The question is at which pressure the minimum direct gap of InF3 (R-3c) reaches 5.176 eV, within 0.008 eV. It is answered by r2SCAN calculations in GPAW 26.7.0. No settings other than 0, 5, 10 and 15 GPa are accessible for the runs.

The search is started at 10 GPa, where 5.222 eV results. The value is too high. Since the direction is not yet known, 0 GPa is tried next, and 5.157 eV is obtained. A straight line through the last two runs reaches the target at about 2.9 GPa. The nearest available setting, 5 GPa, gives 5.179 eV. The target of 5.176 eV is met at 5 GPa, with 5.179 eV. Three runs were needed.

For reference, all runs are collected below in the order in which they were made.

```
pressure (GPa),minimum direct gap (eV)
10,5.222
0,5.157
5,5.179
```